**Selecting a crystal from crystals that contain manganese by its formation energy**

In this section I try to find which of 10 crystals that contain manganese has a formation energy of −2.111 eV/atom to within 0.100 eV/atom, calculating the formation energy of one candidate after another with PBEsol in Quantum ESPRESSO 7.5.

Since the mean atomic mass is already available for every candidate, it is given in the following table.

| candidate | structure | mean atomic mass (u) |
|---|---|---|
| V2MnSi | Heusler | 46.2 |
| TiMn2O4 | spinel | 31.7 |
| Ta2VMn3Sn2 | Amm2 | 101.9 |
| MnFeNi9Pd | P4mm | 62.1 |
| Li2MnF6 | P4_2/mnm | 20.3 |
| MnFeNi | P3m1 | 56.5 |
| MnFe7Pt8 | Cmmm | 125.4 |
| Ti2MnNiO6 | R3 | 30.5 |
| Li2MnF4 | Cmmm | 20.7 |
| MnCoB2 | Pmn2_1 | 33.9 |

Among crystals that contain manganese, previous results suggest that when the mean atomic mass is higher, the formation energy is mostly higher too, so this relation was used to select candidates.

The first candidate is Li2MnF6, whose formation energy comes out as −2.689 eV/atom. As this is too low, a crystal with a higher mean atomic mass was needed, so MnCoB2 (mean atomic mass of 33.9 u) came next and gave −0.470 eV/atom. According to a straight line through the last two results, a mean atomic mass of about 23.8 u should meet the target. The closest of the remaining crystals is Li2MnF4, with 20.7 u, which gives −2.637 eV/atom. From a linear estimate based on the last two results, the target lies at a mean atomic mass of about 23.9 u. I therefore chose Ti2MnNiO6, the nearest remaining candidate with 30.5 u, which gives −2.301 eV/atom. The last two results give a straight line that reaches the target at a mean atomic mass of roughly 36.0 u, and TiMn2O4, whose mean atomic mass of 31.7 u is nearest among those left, gives −2.084 eV/atom. As this falls within the allowed deviation from −2.111 eV/atom, this crystal is the one that was sought, and the search stopped here.